The question here is which biaxial strain in its plane gives ScBi2SbTe4Se2 (single layer) a band gap of 0.829 eV, within 0.007 eV. It is answered by a series of PBE calculations in CP2K 2026.2. Calculations are available only at the settings 0, +1.5, +3 and +6 %.

At 0 %, the first calculation yields 0.906 eV. First run: extreme setting, value too high. Only the settings on one side remain, so +1.5 % comes next. Result: 0.876 eV. From the last two runs, a linear estimate puts the target at roughly +3.9 %. At +3 %, the nearest setting available, the result is 0.829 eV. The result falls within the tolerance, which ends the search after three runs.